**CaTiO3 (I4/mcm): biaxial strain in the (001) plane needed for a given density**

The biaxial strain in the (001) plane is sought at which the density of CaTiO3 (I4/mcm) comes to 3.93 g/cm³, to within 0.01 g/cm³. Runs use PET-MAD-S 1.6 with UPET. The answer is limited to the computed settings, which are -2, -1, 0, +1 and +2 %.

First run: -2 %, giving 4.15 g/cm³.

The value so far is too high. Since stretching a crystal usually lowers its density, the next run uses 0 %, which gives 4.04 g/cm³.

A straight line through the last two runs reaches the target at about +2.0 %. The nearest available setting, +2 %, gives 3.93 g/cm³.

This satisfies the tolerance. No more settings are tried.

The table below gives every run in the order it was made.

```
strain (%),density (g/cm³)
-2,4.15
0,4.04
2,3.93
```